This search asks which of 11 crystals of space group I-4m2 has a minimum direct gap of 1.91 eV to within 0.08 eV. Candidates are calculated one by one with TASK, using GPAW. All calculations start from structures relaxed with r2SCAN. The known mean atomic mass of each candidate is given in the following table.

| candidate | mean atomic mass (u) |
|---|---|
| SiGeSn2O8 | 39 |
| LaNbSi2O8 | 35 |
| Sc2GeTe2Se2 | 82 |
| ScNbSi2O8 | 27 |
| YNbSi2O8 | 30 |
| Cd3TeS2 | 88 |
| Zn3TeS2 | 65 |
| Hf2SiGeO8 | 49 |
| Al2InP3 | 44 |
| Al2InAs3 | 66 |
| Ti2SiGeO8 | 27 |

Earlier results for crystals of space group I-4m2 show that those with a higher mean atomic mass mostly have a smaller minimum direct gap. This guides the choice of candidates.

Our first choice is YNbSi2O8, with a result of 3.57 eV. This is too high, so we go to a crystal with a higher mean atomic mass: Hf2SiGeO8, whose mean atomic mass is 49 u. It gives 6.81 eV. With Hf2SiGeO8, we moved away from the target, which the rule of thumb did not predict. The mean atomic mass alone does not decide the outcome. The search continues. We need a lower value, so we choose Cd3TeS2 with its higher mean atomic mass of 88 u. It gives 1.89 eV. So this is the crystal that matches the target of 1.91 eV, and the search ends.